My question here is simple: what strain along [0001] under uniaxial stress brings the volume per atom of ZrTa6C7 (R-3m) to 11.219 Å³, give or take 0.010 Å³? To find out, I ran PBEsol calculations in the unnamed plane-wave code. I could only run the calculations at -2, -1, 0, +1 and +2 %, so the answer has to come from those settings.

The first calculation, at −2 %, comes out at 11.056 Å³.

So far the value was too low. It is well established that stretching a crystal usually gives it more volume, so the next setting to try was −1 %, and it gave 11.107 Å³.

Fitting a straight line to the last two runs points to about +1.2 %. The nearest setting, +1 %, gives 11.213 Å³.

That result lies within the tolerance, so three runs were all it took.

The following table collects each of the runs mentioned so far, from first to last.

```
strain (%)  volume per atom (Å³)
−2                        11.056
−1                        11.107
1                         11.213
```